Which of 12 crystals of space group R3 that contain sulfur has a density of 5.90 g/cm³, within 0.09 g/cm³? The density is calculated for one candidate at a time with PBEsol in the unnamed code. The table below lists the known mean atomic mass of every candidate.

| candidate | mean atomic mass (u) |
|---|---|
| TiNiBi2S6 | 71.69 |
| NbAgS3 | 59.39 |
| Zn6Se5S | 68.27 |
| Mg2GeSnS6 | 43.23 |
| Ni3SO6 | 30.41 |
| Al3InS6 | 38.81 |
| Hg6Se5S | 135.87 |
| TiCr3S6 | 39.62 |
| Al2GaInS6 | 43.09 |
| AlIn3S6 | 56.38 |
| LiTa2AgS6 | 66.91 |
| AlGaIn2S6 | 51.87 |

Earlier results for crystals of space group R3 that contain sulfur show that those with a higher mean atomic mass mostly have a higher density. This tendency guides the choice among the candidates. The search begins with Al3InS6. Its density is 3.54 g/cm³. Since the result is too low, the next candidate should have a higher mean atomic mass. We choose TiNiBi2S6, with 71.69 u, and obtain 5.85 g/cm³. This crystal matches the target of 5.90 g/cm³ within the tolerance and is the one that was looked for.